**Finding the strain along [100] under uniaxial stress that gives TaNO (P2_1/c) its wanted band gap**

The task: find the strain along [100] under uniaxial stress that gives TaNO (P2_1/c) a band gap of 1.780 eV, within 0.006 eV. We use LDA in Quantum ESPRESSO 7.5. The available runs use -0.75, 0, +0.75 and +1.5 %, and nothing lies in between.

We start at +1.5 % and obtain 1.904 eV. The search starts at the end of the available range, but the value there is too high. As a result, every remaining candidate lies on one side, and 0 % comes next. It yields 1.823 eV. Drawing a straight line through the last two results, we expect the target at about -0.80 %. The closest setting we can use is -0.75 %, which yields 1.776 eV. With this value inside the tolerance, no further run is needed.